# Memo: share of Te replaced by S needed to reach a target mean nearest-neighbour distance for Bi2Sb2Te5Se (single layer)

Target: a mean nearest-neighbour distance of 3.0116 Å for Bi2Sb2Te5Se (single layer), within 0.0100 Å. The setting varied is share of Te replaced by S, and the mean nearest-neighbour distance is calculated with PET-OMAD-S using UPET. Runs are available only at 0, 20, 60, 80 and 100 %.

At 100 %, the starting point, the result is 2.7307 Å. Too low at the extreme setting means every candidate left lies on one side of it. The next run uses 80 % and returns 2.7370 Å. The last step went the right way but not far enough, so 60 %, further on, is next. It gives 2.7744 Å. Since the last step moved toward the target without reaching it, the next run is at 20 %. Result: 2.8937 Å. Not far enough yet. At 0 %, one step further, the result is 3.0136 Å. This lies within tolerance of the target of 3.0116 Å, and the search ends after five runs.